The biaxial strain in the (001) plane at which SnO2 (rutile) has a phonon-limited electron mobility at 300 K in the strained plane of 278.73 cm²/(V s) (tolerance 2.00 cm²/(V s)) is determined from a series of PBEsol calculations with Quantum ESPRESSO. For the mobility, the bands were fitted to HSE06 in VASP, and the electron–phonon couplings come from a GGA in Quantum ESPRESSO. Calculations are available only at -3, -2, -1 and 0 %.

At −3 %, the calculation yields 245.61 cm²/(V s). Run 1 was placed at a boundary setting and returned a value below the target. All remaining candidates lie on one side of it. The next run, at −1 %, returned 277.56 cm²/(V s). This meets the target within the tolerance. No further runs were made.